Starting from 10 crystals of space group P2_1, candidates were calculated one by one with HSE06@PBE in GPAW 26.7.0 to find one with a band gap of 6.73 eV, within 0.10 eV. The crystal structures had been relaxed with PBEsol before these calculations. The mean atomic mass of every candidate was already known and is listed below.

```
candidate	mean atomic mass (u)
CaLiSiHO4	18
Zn3WN4	55
NaCaSiHO4	20
LiGaS2	35
HfSiO4	45
SiCO4	17
MgZnSi2N4	25
Cd3Te3O10	55
YNbO4	41
GeCN2O	26
```

In earlier results for crystals of space group P2_1, those with a higher mean atomic mass mostly had a smaller band gap, and this trend guided the search. The search began with Cd3Te3O10, whose band gap came out as 3.44 eV. The result was below the target, and the next candidate was chosen with a lower mean atomic mass. This was GeCN2O (26 u), which gave 5.41 eV. Being too low, this pointed to a crystal with a lower mean atomic mass. The choice was SiCO4, with 17 u, and it gave 8.47 eV. A straight line through the last two results put the target at a mean atomic mass of about 22 u. Of the crystals left, NaCaSiHO4 came nearest (20 u), and it gave 6.35 eV. The straight line through the two latest results met the target at a mean atomic mass of about 19 u, and CaLiSiHO4, at 18 u, was the nearest candidate left. It gave 6.74 eV. This was the crystal that had been looked for, and the search ended after five runs.